# A search of crystals of two elements for a chosen minimum direct gap

Calculations with WC in FLEUR MaX-R8.1 are used, one candidate at a time, to find which of 11 crystals of two elements reaches a minimum direct gap of 4.3 eV, allowing 0.2 eV. All structures were first relaxed with PBE+D3(BJ), and the properties were then calculated on those geometries.

Already known for all of them, the mean atomic mass is shown in the following table.

```
candidate          mean atomic mass (u)
MgF2 (CdI2 type)                  20.77
MoS2 (P6_3/mmc)                   53.36
SnS2 (P6_3mc)                     60.94
CdI2 (P6_3mc)                    122.07
CdS (wurtzite)                    72.23
CdCl2 (P6_3mc)                    61.10
MgBr2 (CdI2 type)                 61.37
InSe (R3m)                        96.90
InSe (P-6m2)                      96.90
SiS2 (Ibam)                       30.74
ZnCl2 (R-3m)                      45.43
```

Earlier results for crystals of two elements point to a tendency for the minimum direct gap to be smaller when the mean atomic mass is higher, and the search makes use of this.

Starting with MgF2, the calculation gives 6.8 eV.

To bring the result down, a crystal with a higher mean atomic mass is needed, and SnS2, with a mean atomic mass of 60.94 u, gives 1.3 eV.

Following a straight line through the last two results, the target should lie at a mean atomic mass of about 39.03 u. The nearest candidate still available is ZnCl2, with 45.43 u, and it gives 4.2 eV.

This result lies within the tolerance, and the crystal is the one sought.